Finding the shear strain between [110] and [001] that gives ZnS (zinc blende) its desired minimum direct gap

Calculations with BLYP+D3(BJ), performed in the unnamed code, are used to locate the shear strain between [110] and [001] at which ZnS (zinc blende) has a minimum direct gap of 2.00 eV, within 0.01 eV. Within this study, a crystal can be computed at 0, +2.25, +4.5 and +6.75 % only.

At +2.25 %, the starting point, the calculation returns 2.08 eV. The result is too high. To learn which way the value moves, a second calculation is made at +6.75 %, which returns 1.91 eV. Drawing a straight line through the last two points places the target near +4.4 %. The run is made at +4.5 %, the nearest possible setting, and returns 2.00 eV. With this result inside the tolerance, the search is complete after three runs.